This entry follows a search among 9 crystals that contain lead for a minimum direct gap of 0.797 eV, to within 0.050 eV. Each candidate was calculated in turn with PBEsol in VASP 6.6.1. Previous calculations already provide the volume per atom for all candidates. They are collected in the table.

```
candidate    structure  volume per atom (Å³)
SnPb2TeSe2        I4mm                  29.6
Nb2SnPb3O9          Cm                  14.7
Cd4Pb2Se3S3       P3m1                  29.4
SrSiGePbO6        Pmmm                  10.6
BaPb3Se2S2        R-3m                  28.7
Ba2TiPbO6         P4mm                  14.4
ZrHf2Pb3O9      P4/mmm                  14.0
HgPb3Te3S         Pmm2                  31.2
Cd2Pb6Se5S3         Pm                  25.8
```

Among crystals that contain lead, a larger volume per atom has mostly gone with a smaller minimum direct gap in earlier results, and the search uses this.

1. Starting with Nb2SnPb3O9, the calculated minimum direct gap is 1.433 eV.
2. The result lies above the target. We therefore moved to a larger volume per atom and tried BaPb3Se2S2 (28.7 Å³), which gives 0.766 eV.

So this is the crystal we were after, and no further candidates need checking.